The target is a strain normal to the plane of −0.48 % ± 0.09 % for WMoTe2S2 (P3m1). The biaxial strain in the (0001) plane is varied and each setting is evaluated with SevenNet-0+D3(BJ) in SevenNet. Calculations are available only at the following settings: -1.5, -0.75, +0.75 and +1.5 %.

At +1.5 %, the initial calculation yields −0.81 %.

The current value is too low. Since a crystal that is stretched in a plane usually gets thinner across it, the next run uses −0.75 % and gives 0.43 %.

A straight line through the last two runs reaches the target at about +0.90 %. The nearest available setting, +0.75 %, gives −0.43 %.

As this is within tolerance of the target value, no further runs are needed.